The search described here concerns the biaxial strain in the (001) plane at which the in-plane stress of In2CdO4 (spinel) attains -1.12 GPa, allowing a deviation of 0.20 GPa. It relies on calculations with PET-MAD-S 1.6, run in UPET. Results can be obtained at -1.5, -0.75, +0.75 and +1.5 %, and at no other settings.

The search begins at +0.75 %, where the result is 0.91 GPa. The result so far is too high. The relation that more stretching needs more tensile stress determines the side on which the search continues, and the calculation at -1.5 % yields -2.01 GPa.

Drawing a straight line through the two most recent runs gives an estimate of about -0.81 %. Of the available settings, -0.75 % lies nearest, and the run there gives -1.00 GPa. The result is therefore close enough to the target of -1.12 GPa, and the search ends after three runs.